Sought: which of 14 crystals of two elements has a volume per atom of 11.56 Å³, within 0.40 Å³. The volume per atom is calculated with PBE in VASP, one candidate at a time. Each candidate's mean atomic mass is known from the start. The values are as follows.

```
candidate   structure  mean atomic mass (u)
GeI         CsCl type                   100
Mo2Te           F-43m                   106
ZnOs2          P6/mmm                   149
Si5Te           F-43m                    45
BSe            I4/mcm                    45
BiO5             I222                    48
TiC               R3m                    30
WSi4             Ccce                    59
MoSi7              P1                    37
BeH3       Cu3Au type                     3
GaH3           P6/mmm                    18
Be4Se3         I4/mmm                    39
AlPd4          I4/mmm                    91
Si4C3           P-43m                    21
```

Earlier results for crystals of two elements show that those with a higher mean atomic mass mostly have a larger volume per atom. This was used to guide the choice.

1. First candidate: ZnOs2. Result: 14.84 Å³.
2. The value lies above the target. A lower mean atomic mass is therefore sought, and Mo2Te, at 106 u, gives 20.17 Å³.
3. Contrary to the rule of thumb, the value for Mo2Te lies further from the target. Evidently more than the mean atomic mass matters. The search proceeds. Since the last value exceeds the target, a candidate with a lower mean atomic mass is chosen. Be4Se3 (39 u) gives 16.98 Å³.
4. The result is too high, so a crystal with a lower mean atomic mass is taken next: BeH3, with 3 u. It gives 4.24 Å³.
5. A linear estimate from the last two results places the target near a mean atomic mass of 24 u. The closest remaining candidate, Si4C3 at 21 u, gives 11.83 Å³.

With this, a crystal matching the target of 11.56 Å³ is identified. The search ends here.